The task is to find the biaxial strain in the (110) plane at which BeO (P4_2/mnm) has a band gap of 6.6 eV, within 0.1 eV. Calculations with PBEsol, run in GPAW 26.7.0, provide the answer. The structures themselves come from an earlier relaxation with r2SCAN. The available runs cover 0, +1.5, +3 and +4.5 % and nothing in between.

A first run at 0 % returns 7.2 eV. An extreme setting was tried first, and the result was too high. The settings on the far side of it do not exist, so the search turns to +3 %. This run gives 6.6 eV. This result falls inside the tolerance, and the search stops here.